Among 11 crystals that contain selenium, one is sought whose density equals 5.761 g/cm³ within 0.090 g/cm³. The candidates are calculated one after the other with PBEsol in Quantum ESPRESSO. The mean atomic mass is known for every candidate and is given in the following table.

```
candidate            mean atomic mass (u)
Sc4Cu2AsPSe4 (C222)                    61
KLiH2Se2 (P-4m2)                       34
ZnSnTeSe (Pm)                          98
Mg3Zn2Se5 (Immm)                       60
TaAlSe4 (I4_1md)                       87
Cu3TeSe2 (P3m1)                        79
Zn4Se3S (P-43m)                        66
HgCdSe2 (P-4m2)                       118
Ca2TiNbSe6 (P-3m1)                     69
CaSeO4 (I4_1/a)                        31
GaCu2BSe4 (I-4)                        65
```

Earlier results for crystals that contain selenium show that those with a higher mean atomic mass mostly have a higher density. This guides the choice of candidates.

Starting with CaSeO4, the calculated density is 4.153 g/cm³. As the value falls short of the target, the next candidate should have a higher mean atomic mass. This is GaCu2BSe4, at 65 u, which gives 5.746 g/cm³. The result matches the target of 5.761 g/cm³ within the tolerance, so this crystal is the one looked for, found after two runs.